The task was to determine the share of Si replaced by Sn that brings the lattice parameter a of TiSi3O8 (P3m1) to 5.8768 Å within 0.0400 Å. I used rigid-ion Morse in LAMMPS for this. As it stands, we can compute results at 0, 33.3, 66.7 and 100 % and at no other settings.

The calculation at 100 %, the first of the series, gave 6.1457 Å. With the extreme setting of the first run giving too high a result, every remaining candidate lay on a single side of it. Of these, 33.3 % was tried next, and the calculation returned 5.6412 Å. A linear estimate from the last two runs places the target at about 64 %. I ran the nearest available setting, 66.7 %, and obtained 5.8913 Å. With this result the target is met within the tolerance, after three runs.